### A search among crystals that contain lutetium for a chosen volume per atom

Among 12 crystals that contain lutetium, one was sought whose volume per atom came to 9.06 Å³, to within 0.80 Å³. The candidates were calculated one by one with r2SCAN, using VASP 6.6.1. The table below lists the mean atomic mass of the candidates, which was known before the search began.

| candidate | mean atomic mass (u) |
|---|---|
| LaLuScAlO6 (R3) | 48 |
| CsLuSe2 (R-3m) | 116 |
| LuN (rock salt) | 94 |
| LuAg2 (I4/mmm) | 130 |
| LaLuAl2O6 (R32) | 46 |
| RbLuS2 (R-3m) | 81 |
| Rb2LuTlCl6 (P4/mmm) | 76 |
| Lu2YAlO6 (R-3) | 56 |
| LaLuAl2O6 (P4/mmm) | 46 |
| LuSc2AlO6 (P-6m2) | 39 |
| CsLuSeS (P2/m) | 105 |
| LuB6 (Pm-3m) | 34 |

In choosing among the candidates, use was made of earlier results for crystals that contain lutetium: those with a higher mean atomic mass had mostly shown a larger volume per atom.

For CsLuSe2, the first candidate, the volume per atom was 31.37 Å³. Too high a value led to LuB6, whose mean atomic mass of 34 u was lower. The calculation gave 9.62 Å³. This crystal was therefore the one sought, and the search ended after two runs.